# Finding the share of F replaced by Cl at which BaF2 (fluorite) reaches a given volume per atom

The target is a volume per atom of 27.921 Å³ for BaF2 (fluorite), within 0.600 Å³, and the setting to find is the share of F replaced by Cl. The runs used LDA in Quantum ESPRESSO. The setup allows runs at 0, 25, 62.5, 75 and 100 % and at no other settings.

I started at 25 %, which gives 22.280 Å³. Since the result is too low and a single run shows no direction, I ran 62.5 % next. It gives 26.551 Å³. Drawing a straight line through the last two results puts the target near 75 %. I ran the nearest setting, 75 %, and got 28.039 Å³. This lies within the tolerance of the target, which ends the search.